Looking for the biaxial strain in the (100) plane that gives Ge2Bi2Te5 (Cm) a density of 6.896 g/cm³ (within 0.010 g/cm³). Using PBEsol in VASP 6.6.1. The available settings are -0.8, 0, +0.8 and +1.6 %. Nothing in between can be run.

Run 1, at 0 %, gives 7.077 g/cm³. The result is too high. From physics, stretching a crystal usually lowers its density. So the search goes to +0.8 %. It gives 6.986 g/cm³. From a straight line through the last two results: about +1.59 %. Nearest setting, +1.6 %, gives 6.896 g/cm³. That is within the tolerance. We stop here.

Table of runs, in order:

```
strain (%),density (g/cm³)
0,7.077
0.8,6.986
1.6,6.896
```